Strain along [010] under uniaxial stress and the transverse strain of HfAg2MoF12 (Cmmm)

At which strain along [010] under uniaxial stress does the transverse strain of HfAg2MoF12 (Cmmm) reach −0.101 %, within 0.020 %? Calculations with rev-vdW-DF2 in Quantum ESPRESSO 7.5 answer this. We can compute results at -2, -1, +1 and +2 %, and at no other setting.

At −1 %, the first run yields 0.129 %. A value that is too high calls for a change of setting. Since a crystal that is stretched in one direction usually shrinks across it, the change went toward +1 %. This gave −0.047 %. The last two runs suggest, on a straight line, about +1.6 %. So the next run is at +2 %, the nearest setting. It gives −0.105 %. This meets the target of −0.101 % within the tolerance. The search ends after three runs.